### Finding the strain along [001] under uniaxial stress at which ZnCdSnO4 (Pmma) reaches a target band gap

This section seeks the strain along [001] under uniaxial stress that brings the band gap of ZnCdSnO4 (Pmma) to 0.40 eV, within 0.01 eV. The calculations are done with PBEsol in VASP 6.6.1. Within this work, runs are possible at -1.5, 0, +1.5 and +3 % and at no other settings.

A first run is made at 0 % and gives 0.48 eV. The value is too high. Which way to move is not yet known from one run, so +1.5 % is tried next and gives 0.40 eV. This is within the tolerance, so the search ends here.